At what pressure does the volume per atom of WSiSn2O8 (R3m) come to 26.35 Å³, within 0.05 Å³? This is answered by calculations with WC, carried out in SIESTA. Calculations exist at 0, 0.5, 1 and 2 GPa. Settings in between were not run.

At 1 GPa, the first calculation gives 26.79 Å³.

We know that pressure lowers the volume per atom. With the value so far too high, the next run is placed at 2 GPa. It gives 26.36 Å³.

This meets the target of 26.35 Å³ within the tolerance. The search took two runs in total.